I looked for a crystal among 9 films with (100) faces that contain phosphorus with a work function of 5.00 eV within 0.05 eV, calculating one candidate at a time with PBEsol in the unnamed code. Below is the mean nearest-neighbour distance of each candidate, taken from earlier calculations.

```
candidate     crystal structure                    film  mean nearest-neighbour distance (Å)
AlBP2(100)                 C2/m                  17.7 Å                                 2.00
CaFe2P2(100)             I4/mmm                   3.8 Å                                 2.33
Fe2As3P(100)                  –  10 Å, P at the surface                                 2.24
La5As4P(100)               Immm                   6.5 Å                                 2.97
MnP(100)                   Pnma                  10.3 Å                                 2.25
LaNi2P2(100)             I4/mmm                   7.9 Å                                 2.34
AlB2PN2(100)               Imm2                   7.7 Å                                 1.55
TaNbP2(100)                Imm2                   5.0 Å                                 2.44
RhP2(100)                P2_1/c                   5.3 Å                                 2.21
```

For films with (100) faces that contain phosphorus, earlier results show a smaller work function mostly in those with a larger mean nearest-neighbour distance. The search follows this.

First candidate: TaNbP2(100), giving 4.58 eV. Too low. I moved to a smaller mean nearest-neighbour distance with RhP2(100) (2.21 Å), which gives 4.99 eV. That meets the target of 5.00 eV, and the search stops after two runs.